**Locating the biaxial strain in the (001) plane that yields a desired volume per atom for ZrN (rock salt)**

This section locates the biaxial strain in the (001) plane at which the calculated volume per atom of ZrN (rock salt) equals 11.44 Å³, within 0.06 Å³. All runs use LDA in CP2K 2026.2. Runs can be carried out only at -3, -1.5, 0, +1.5 and +3 %, with no intermediate settings.

Starting from 0 %, the calculation gives 11.56 Å³. -1.5 % is chosen next because the value is too high and stretching a crystal usually gives it more volume. This run gives 11.28 Å³. The target of 11.44 Å³ is bracketed by the neighbouring settings -1.5 % and 0 %, and no setting lies in between. Of the two, 0 % comes closer with 11.56 Å³, still outside the tolerance. Linear interpolation suggests about -0.6 %.